At which thickness of a film with (110) faces does the ionisation energy of BeTe (zinc blende) reach 5.223 eV, within 0.009 eV? Calculations with PBE in GPAW 26.7.0 answer this. The structures come from an earlier relaxation with PBEsol. Each candidate setting must come from this list: 6, 7.9, 9.9 and 11.9 Å.

We start at 9.9 Å and obtain 5.247 eV. We are above the target but cannot yet tell which way to move, so the next run uses 6 Å and returns 5.397 eV. Wrong direction. We switch to the other side with 11.9 Å and obtain 5.219 eV. That meets the target of 5.223 eV within the tolerance, so no further runs are needed.

Every run mentioned so far appears in the table below, listed in the order it took place.

| thickness (Å) | ionisation energy (eV) |
|---|---|
| 9.9 | 5.247 |
| 6 | 5.397 |
| 11.9 | 5.219 |